Which biaxial strain in the (001) plane brings the density of YSe (rock salt) to 6.113 g/cm³, give or take 0.020 g/cm³? The calculations below, done with PBE in VASP, settle it. Settings other than -3, -2, -1 and 0 % could not be run, so only those values are covered.

Starting at 0 %, the result is 5.804 g/cm³. Here the physics helps: stretching a crystal usually lowers its density. With the current value too low, the search moves to −2 %, giving 6.013 g/cm³. The last two results, joined by a straight line, hit the target at roughly −3.0 %. So next is −3 %, giving 6.125 g/cm³. That matches 6.113 g/cm³ within tolerance, so the search is done.

If you want to check the numbers, every run is in the table below, in the order of the steps above.

```
strain (%)	density (g/cm³)
0	5.804
-2	6.013
-3	6.125
```